## TiH2 (fluorite): locating a target Poisson's ratio as a function of share of Ti replaced by Nb

This search addresses the share of Ti replaced by Nb at which TiH2 (fluorite) attains a Poisson's ratio of 0.318 (tolerance 0.002), using VASP at the PBEsol level. Runs could be performed at 25, 50, 75 and 100 % only.

A value of 0.350 results from the initial calculation at 50 %. Being too high, this value is followed by a second run at 25 %, which is needed to determine the direction of change and gives 0.472.

Since the previous step increased the deviation, a run on the opposite side, at 75 %, is performed and gives 0.318. This result is within the tolerance, so the search was concluded.